Target: a transverse speed of sound of 2.823 km/s, within 0.080 km/s. Candidates: 10 crystals that contain phosphorus. Method: r2SCAN in VASP 6.6.1, one candidate per run.

Candidates and their known mean atomic masses:

<table>
<tr><th>candidate</th><th>structure</th><th>mean atomic mass (u)</th></tr>
<tr><td>Ga4AsP3</td><td>Pm</td><td>56</td></tr>
<tr><td>In4AsP3</td><td>P-43m</td><td>78</td></tr>
<tr><td>AlBP2</td><td>R3m</td><td>25</td></tr>
<tr><td>Al4AsP3</td><td>P-43m</td><td>34</td></tr>
<tr><td>In4SbAsP2</td><td>P-42m</td><td>90</td></tr>
<tr><td>In4BiSbP2</td><td>Pmm2</td><td>106</td></tr>
<tr><td>NbFeP</td><td>half-Heusler</td><td>60</td></tr>
<tr><td>AlInBiP</td><td>P3m1</td><td>95</td></tr>
<tr><td>CaCd2P2</td><td>P-3m1</td><td>65</td></tr>
<tr><td>InCdPS</td><td>R3m</td><td>73</td></tr>
</table>

The selection uses a trend from earlier results for crystals that contain phosphorus: where the mean atomic mass is higher, the transverse speed of sound is mostly lower.

In4AsP3 is calculated first and gives 2.594 km/s. Since the value is below the target, InCdPS is chosen next for its lower mean atomic mass of 73 u. It yields 2.349 km/s. The result for InCdPS does not follow the trend in mean atomic mass. The search is continued with this in mind. Since the value is below the target, NbFeP is chosen next for its lower mean atomic mass of 60 u. It yields 4.052 km/s. Fitting a straight line to the last two points, the target corresponds to a mean atomic mass near 69 u. CaCd2P2, at 65 u, is the nearest candidate left and yields 2.780 km/s. With this result the target of 2.823 km/s is met. This is the crystal sought.